Which of 11 crystals of space group P4/mmm has a band gap of 3.239 eV, within 0.100 eV? The band gap is calculated for one candidate at a time, with PW91 in SIESTA 5.4.2. The geometries come from an earlier relaxation with r2SCAN. The table below gives the known mean atomic mass of every candidate.

<table>
<tr><th>candidate</th><th>mean atomic mass (u)</th></tr>
<tr><td>Ba3HfSn2O9</td><td>65</td></tr>
<tr><td>La2MgTiO6</td><td>45</td></tr>
<tr><td>ZrHfC2</td><td>73</td></tr>
<tr><td>Ba3ZrHf2O9</td><td>67</td></tr>
<tr><td>La2MgGeO6</td><td>47</td></tr>
<tr><td>La2MgSiO6</td><td>43</td></tr>
<tr><td>Ba2ZrTiO6</td><td>51</td></tr>
<tr><td>Ba2TiSnO6</td><td>54</td></tr>
<tr><td>Ba3ZrSn2O9</td><td>59</td></tr>
<tr><td>Ba2HfTiO6</td><td>60</td></tr>
<tr><td>Ba3HfNb2O9</td><td>61</td></tr>
</table>

Among crystals of space group P4/mmm, a higher mean atomic mass mostly goes with a smaller band gap, according to earlier results. The search made use of this.

The first calculation, for Ba3HfNb2O9, gives 0.000 eV.

The result is too low. The next crystal, La2MgSiO6, has a lower mean atomic mass of 43 u. It yields 3.237 eV.

This crystal is therefore the one sought.